In this exercise we look among 15 crystals that contain bromine for one with a volume per atom of 10.2 Å³, within 0.9 Å³. The volume per atom is calculated for one candidate at a time with LAK in VASP 6.6.1.

Below you find the mean atomic mass of each candidate, taken as known before the search starts.

\begin{tabular}{lrr}
\hline
candidate & structure & mean atomic mass (u) \\
\hline
In3BrCl2 & P-6m2 & 82.54 \\
AgBr & rock salt & 93.89 \\
Ag3BrCl2 & P-6m2 & 79.07 \\
NaLiBrCl & R3m & 36.32 \\
Cs2Cd2Br5Cl & I4/mmm & 92.56 \\
CsPbBr3 & cubic perovskite & 115.96 \\
Cs2Cd2Br3Cl3 & R-3m & 83.67 \\
CaH12Br2O6 & P321 & 14.67 \\
CsRbPb2Br6 & P4/mmm & 111.22 \\
CsBaBr3 & Pnma & 101.99 \\
Li4IBr3 & Pm-3m & 49.30 \\
K2PtBr4 & P4/mmm & 84.70 \\
Li2BrCl & P4/mmm & 32.31 \\
Li4I3Br & Pm-3m & 61.05 \\
CsMgBr3 & P6\_3/mmc & 79.39 \\
\hline
\end{tabular}

Since earlier results for crystals that contain bromine show that those with a higher mean atomic mass mostly have a larger volume per atom, we let the mean atomic mass guide our choice.

1. We begin the search with Li2BrCl, obtaining a volume per atom of 18.9 Å³.
2. Since we are above the target, the next candidate should have a lower mean atomic mass. We choose CaH12Br2O6, whose mean atomic mass is 14.67 u, and get 10.6 Å³.

This is the crystal we wanted, found after two runs.